## Screening of crystals that contain rhodium for a given degree of spin polarisation near the Fermi level

Among 8 crystals that contain rhodium, we seek one with a degree of spin polarisation near the Fermi level of 8.36 % within 1.00 %. The calculations use revPBE as implemented in FLEUR, one candidate at a time. The geometries come from an earlier relaxation with PBEsol. We list the candidates together with their known mean atomic masses.

```
candidate          mean atomic mass (u)
Co2RhRu (P3m1)                       80
Al2Co3Rh3 (P-6m2)                    67
CoRh (Cmcm)                          81
Co2RhIr (P3m1)                      103
AlFe2Rh (P4/mmm)                     60
Cu2PtRh (I-4m2)                     106
Fe4Co3Rh (P4/mmm)                    63
Co2NiRh (P3m1)                       70
```

In earlier results for crystals that contain rhodium, a higher mean atomic mass usually accompanies a lower degree of spin polarisation near the Fermi level. Candidates are chosen with this in mind.

Our first candidate, Al2Co3Rh3, yields 43.33 %. The result is too high. We therefore pick a crystal with a higher mean atomic mass: Co2RhIr, at 103 u. It gives 2.57 %. The result is too low. We therefore pick a crystal with a lower mean atomic mass: CoRh, at 81 u. It gives 7.94 %. The search is complete after three runs, as this crystal meets the target within the tolerance.